For RuCl2O (single layer) we set out to find the biaxial strain in its plane at which its mean nearest-neighbour distance reaches 2.1108 Å, within 0.0020 Å, by calculation with PBE in VASP. Our runs are restricted to -1, 0, +1 and +2 %, which means any answer must come from among these points.

At 0 %, the first calculation returned 2.1211 Å.

Since stretching a crystal usually moves its atoms apart, and the value found so far was too high, the search shifted to -1 %, where the result was 2.1105 Å.

The run at -1 % gave 2.1105 Å, which satisfies the target of 2.1108 Å. In total the search took two runs.